Finding the pressure that gives Cu (fcc) a chosen Fermi velocity

The question is which pressure brings the Fermi velocity of Cu (fcc) to 11.485 ×10⁵ m/s, within 0.010 ×10⁵ m/s. Calculations with r2SCAN in the unnamed code answer it. The available settings are 0, 4, 8, 12 and 16 GPa. No others can be run.

At 8 GPa, the first result is 11.546 ×10⁵ m/s.

The value is too high, and one run gives no direction. So the next run is at 0 GPa. It gives 11.414 ×10⁵ m/s.

The linear estimate from the last two runs is about 4.3 GPa. The closest setting on offer is 4 GPa. The result is 11.482 ×10⁵ m/s.

The value falls inside the tolerance. The search took three runs in all.